# Finding the pressure that gives GeSb2Se4 (I-4m2) a target lattice parameter c

This workflow looks for the pressure that brings the lattice parameter c of GeSb2Se4 (I-4m2) to 11.2431 Å, with a tolerance of 0.0060 Å. The calculations use PBE in GPAW. The set of settings for which runs can be carried out is fixed to 0, 0.5, 1 and 1.5 GPa.

The starting point is 0 GPa, and the result there is 11.3283 Å. The next setting follows from the fact that pressure usually shortens the lattice parameters. Since the value so far is too high, the run is made at 0.5 GPa, and the result is 11.2852 Å.

The last two results define a straight line that reaches the target at about 0.99 GPa. Since the closest setting available is 1 GPa, the next run uses it and gives 11.2446 Å. With this result inside the tolerance, the workflow stops, having used three runs in total.